# Screening crystals that contain niobium for a target density

Candidates: 10 crystals that contain niobium. Target density 7.207 g/cm³ ± 0.100 g/cm³. One calculation per candidate, PBE, Quantum ESPRESSO 7.5.

Candidates with their known mean atomic mass:

```
candidate           structure  mean atomic mass (u)
SrLi2TaNbO7              I4mm                 40.61
BaCaYNbO6               F-43m                 45.52
TaNbAl6                  Cmmm                 54.47
Ta2Nb2CN3                P3m1                 75.22
MgNbO3       cubic perovskite                 33.04
Ba2ZrNbO6              P4/mmm                 55.48
Nb5CN4                   I4/m                 53.26
LaNbPb2O6                Pmm2                 74.22
Zr2HfNbO8               P-4m2                 48.49
NbZn3              Cu3Au type                 72.26
```

Previous results for crystals that contain niobium: higher mean atomic mass, mostly higher density. Used to order the candidates.

First candidate: Nb5CN4. Density: 8.088 g/cm³.

Above target, so lower mean atomic mass next: BaCaYNbO6, mean atomic mass 45.52 u, gives 5.061 g/cm³.

Estimate by straight line: mean atomic mass ≈ 51.01 u. Next Zr2HfNbO8 (48.49 u): 7.137 g/cm³.

This crystal fits. No further candidates checked.